## BeTe (wurtzite): the biaxial strain in the (0001) plane required for a specified strain normal to the plane

The aim was to find the biaxial strain in the (0001) plane at which the strain normal to the plane of BeTe (wurtzite) reached 0.252 % within 0.050 %. This was determined from PBE calculations in Quantum ESPRESSO. The grid of settings comprised -1.5, -0.75, +0.75 and +1.5 % only.

A first calculation was made at +0.75 % and gave -0.231 %. Because a crystal that is stretched in a plane usually gets thinner across it, and the result up to that point was too low, -1.5 % was chosen next. It gave 0.481 %. The straight line through the previous two runs crossed the target at about -0.78 %. At -0.75 %, the setting nearest to this, the value was 0.237 %. This met the target: at -0.75 %, the value was 0.237 %, after three runs in total.

The following table summarizes every run carried out for this section, in chronological order.

```
strain (%)  normal strain (%)
0.75                   -0.231
-1.5                    0.481
-0.75                   0.237
```